Which of 13 crystals that contain aluminium has a band gap of 3.090 eV, within 0.080 eV? We calculate the band gap one candidate at a time with revTPSS in VASP.

The candidates and their mean nearest-neighbour distance, as found in earlier calculations, are these:

\begin{tabular}{lrr}
\hline
candidate & structure & mean nearest-neighbour distance (Å) \\
\hline
AlIn2As3 & I-4m2 & 2.5584 \\
AlP & zinc blende & 2.3735 \\
LiAlSi & half-Heusler & 2.5572 \\
TaAl6Cu2Mo2 & Cm & 2.6040 \\
BaHfAl2O6 & P4/mmm & 1.9966 \\
ZrAl3 & Cu3Au type & 2.8830 \\
Al4SbAsP2 & Pmm2 & 2.4384 \\
AlSb & R-3m & 3.1356 \\
GaAl3As4 & Pmm2 & 2.4595 \\
Ti5Al2C3 & R-3m & 2.2539 \\
TaAlO4 & P-4m2 & 1.9152 \\
Cs2AlInH6 & Fm-3m & 2.1237 \\
AlGaIr2 & P4/mmm & 2.5978 \\
\hline
\end{tabular}

We choose candidates with one rule in mind: in earlier results for crystals that contain aluminium, those with a larger mean nearest-neighbour distance mostly had a smaller band gap.

The calculation for Al4SbAsP2, our first candidate, gives a band gap of 0.517 eV.

Because the result is too low, TaAlO4 is calculated next. Its mean nearest-neighbour distance of 1.9152 Å is smaller, and it yields 3.076 eV.

The result is close enough to 3.090 eV, so we have found the crystal we were after.